Screening of crystals of three elements for a chosen effective hole mass

Among 12 crystals of three elements, one with an effective hole mass of 0.574 mₑ to within 0.060 mₑ was sought. Candidates were calculated one at a time with PBEsol in the unnamed code. From earlier calculations, the band gap is already known for every candidate. These values are collected below.

```
candidate                  band gap (eV)
LiNbO3 (R-3)                         4.0
AlGa2As3 (Pm)                        0.8
HfSnO3 (cubic perovskite)            1.7
Cd5PbS6 (C2/m)                       0.3
TaCu3Se4 (P-43m)                     1.6
Al5As2P3 (Imm2)                      1.2
Zn5Te3S2 (R3m)                       0.3
In4Se3S (Pm)                         0.4
Cs3RbH4 (Pm-3m)                      1.6
TaSbO5 (P2/m)                        0.8
Au4Br3Cl (Imm2)                      1.6
La4Y2O9 (R3)                         3.9
```

The choice of candidates was guided by earlier results for crystals of three elements, in which those with a larger band gap mostly show a larger effective hole mass. Calculation starts with Al5As2P3, which gives 0.408 mₑ. Since the value is below the target, the next choice is Cs3RbH4, whose band gap is larger at 1.6 eV. The result is 0.602 mₑ. Because this result lies within the tolerance, this crystal is the one sought, identified after two runs.